### Screening of crystals that contain manganese for a prescribed formation energy

The question is which of 9 crystals that contain manganese has a formation energy equal to -0.4142 eV/atom to within 0.0700 eV/atom. Candidates are calculated one after another with PBEsol, using SIESTA. For guidance, the previously known mean atomic mass of each candidate is listed.

```
candidate            mean atomic mass (u)
MnFe2Co (P3m1)                      56.39
MnMoAsP (P3m1)                      64.20
MnAl2FeF10 (C2/m)                   25.34
ZrMn2 (P6_3/mmc)                    67.03
Li2Mn2AsP (P4mm)                    38.28
BaMnS3 (P6_3/mmc)                   57.69
MnFeCo (Cmme)                       56.57
MnHgSeS (R3m)                       91.64
K2Na4MnCl8 (I4/mmm)                 33.91
```

The choice is guided by earlier results for crystals that contain manganese: in these, the formation energy is mostly higher where the mean atomic mass is higher.

The search begins with K2Na4MnCl8, which gives -1.8525 eV/atom. The value is too low. BaMnS3, with its higher mean atomic mass of 57.69 u, is calculated next and yields -1.4590 eV/atom. Below target. Selecting a higher mean atomic mass: ZrMn2, mean atomic mass 67.03 u, result -0.2289 eV/atom. The two most recent results, on a straight line, reach the target at a mean atomic mass of approximately 65.62 u. Calculated next: MnMoAsP (64.20 u), with -0.4106 eV/atom. This crystal meets the criterion, which concludes the search.